Among 10 crystals that contain nitrogen, one is sought whose effective electron mass lies within 0.01 mₑ of 0.14 mₑ. Candidates are calculated one after the other, using PBEsol+D3 in SIESTA 5.4.2. All calculations start from structures that had been relaxed with PBEsol.

Earlier calculations give the minimum direct gap of each candidate. They are listed below.

```
candidate	minimum direct gap (eV)
AlB2N3 (I-4m2)	3.5
GaAlN2 (P3m1)	2.9
Al2GaP2N (Cm)	0.4
Ga5InN6 (R3)	1.4
Ge3N4 (Fd-3m)	2.1
Si3N4 (Fd-3m)	3.2
LiPN2 (I-42d)	4.5
SiGe5N8 (R-3m)	2.1
Sn3N4 (Fd-3m)	0.5
AlIn2N3 (I-4m2)	0.6
```

Among crystals that contain nitrogen, those with a larger minimum direct gap mostly have a larger effective electron mass. The search uses this as a guide.

The first run is for Sn3N4. Its effective electron mass is 0.08 mₑ. The result is below the target. The next candidate should have a larger minimum direct gap. Ga5InN6, at 1.4 eV, gives 0.14 mₑ. This crystal is the match. The search took two runs.